# Searching among crystals of space group P-4m2 for a prescribed minimum direct gap

We search 13 crystals of space group P-4m2 for one with a minimum direct gap of 1.2 eV to within 0.1 eV, computing each candidate in turn with PBEsol0 in VASP 6.6.1. These calculations start from structures relaxed with PBEsol. Known values of mean atomic mass for the candidates are as follows.

```
candidate	mean atomic mass (u)
TiSiC2	25.0
Al2SbAs	62.7
ZnCdTe2	108.2
GeSiC2	31.2
In4Sb3As	112.4
Cd4TeS3	84.2
CdZnS2	60.5
HgCdSe2	117.7
Al2SbP	51.7
Hg2TeS	140.2
ZnCdSe2	83.9
ZnCdO2	52.4
MgHgSe2	95.7
```

Prior data on crystals of space group P-4m2 link a higher mean atomic mass with a smaller minimum direct gap in most cases. This relation directs the search.

The search begins with TiSiC2. Its calculated minimum direct gap is 2.3 eV.

To lower the result, the search moves to a higher mean atomic mass with ZnCdSe2 (83.9 u), which gives 2.4 eV.

The rule of thumb fails for ZnCdSe2, whose result moved away from the target. The mean atomic mass alone does not decide the outcome. Since the value lies above the target, we choose Hg2TeS, a crystal with a higher mean atomic mass (140.2 u). It returns 0.6 eV.

From a straight line through the latest two points, the target corresponds to a mean atomic mass of about 121.4 u. We calculate HgCdSe2 (117.7 u), the closest match, and obtain 1.2 eV.

After four runs, this crystal is identified as the one sought.